Identifying, among crystals of space group P3m1, a crystal with a given maximum zone-centre phonon frequency without LO shift

Which of 11 crystals of space group P3m1 comes to a maximum zone-centre phonon frequency without LO shift of 304.16 cm⁻¹, within 10.00 cm⁻¹, was determined through successive PET-OMat-S calculations in UPET 0.3.1, one candidate per run. Earlier calculations give the mean nearest-neighbour distance for each candidate, as shown below.

| candidate | mean nearest-neighbour distance (Å) |
|---|---|
| MgPbSeS | 2.6042 |
| MgZnPbSe3 | 2.6224 |
| PdPt2Mo3Si3 | 2.4802 |
| CuAuPd2 | 2.6933 |
| Na2CuBr2Cl | 2.7768 |
| ZnCoO2 | 2.0012 |
| Zn3Hg5SeS7 | 2.4836 |
| Mg2ZnCdO4 | 2.0152 |
| Si4Ge3Sn5 | 2.5431 |
| Co5Ni3SiGe3 | 2.3638 |
| ZnSnN2 | 2.0666 |

In earlier results for crystals of space group P3m1, the maximum zone-centre phonon frequency without LO shift mostly falls as the mean nearest-neighbour distance rises, and this relation guided which candidate came next.

For Mg2ZnCdO4, the first crystal calculated, the maximum zone-centre phonon frequency without LO shift is 604.33 cm⁻¹.

The value being too high, the search turns to MgZnPbSe3, which has a larger mean nearest-neighbour distance (2.6224 Å). Its calculated value is 284.80 cm⁻¹.

From the last two results, a linear estimate points to a mean nearest-neighbour distance of about 2.5856 Å. Among the crystals not yet calculated, MgPbSeS lies nearest, at 2.6042 Å, and gives 308.54 cm⁻¹.

This crystal is therefore the one that was sought, and the search ended there.